Candidates: 10 crystals of space group Cm. Target formation energy: -0.447 eV/atom, within 0.020 eV/atom. Method: PET-MAD-S 1.6+D3(BJ) in UPET 0.3.1, one candidate at a time. Each candidate has a volume per atom from earlier calculations. These are listed below.

```
candidate    volume per atom (Å³)
Bi4TeSe3S2                 28.618
Al6Sb3As2P                 25.304
Al3As2P                    21.783
Zn6Te5S                    26.412
Al6Sb3AsP2                 24.860
YGaIn2N4                   15.003
ZnCu2SiSeS3                18.329
Sc2AlIn3N6                 14.151
W3Se2S4                    18.700
I3ClF12                    16.250
```

The choice is guided by earlier results for crystals of space group Cm. There, a larger volume per atom usually means a higher formation energy.

The search starts with Zn6Te5S. The result is -0.612 eV/atom. The value lies below the target. A candidate with a larger volume per atom is needed. Bi4TeSe3S2, at 28.618 Å³, gives -0.455 eV/atom. This crystal meets the target of -0.447 eV/atom. The search stops.